The search described below seeks the pressure at which BeAl (WC type) has a change in volume per atom of −1.5 %, within 0.2 %, with every run done with SevenNet-0 in SevenNet 0.13.0. Runs are available at 2, 4, 6 and 8 GPa and at no other settings, which means the setting in question can only be one of these.

Starting at 4 GPa, the calculation gives −2.8 %.

Being too low, this value calls for a second run to settle the direction, made at 2 GPa and giving −1.4 %.

Since the value is within the tolerance, the search ends at this run, having used two runs in total.

An interpolation between the runs places the exact value of −1.5 % at roughly 2.14 GPa.